The aim is to find the strain along [001] under uniaxial stress at which HgCdTe2 (P4/mmm) has a volume per atom of 26.096 Å³, to within 0.020 Å³. Each run uses LDA in GPAW 26.7.0. No setting other than -0.75, 0, +0.75 and +1.5 % is available for a run.

The first run, at -0.75 %, gives 25.928 Å³. The value so far is too low. Since stretching a crystal usually gives it more volume, the next setting is +0.75 %. It gives 26.139 Å³.

The results at -0.75 % and +0.75 % bracket the target, so the next run is at 0 %, between them. It yields 26.033 Å³. The results for 0 % and +0.75 %, two neighbouring settings, enclose the target of 26.096 Å³, yet neither is within the tolerance. No setting is found. The best available is +0.75 %, with 26.139 Å³. Linear interpolation between the two suggests about +0.45 %.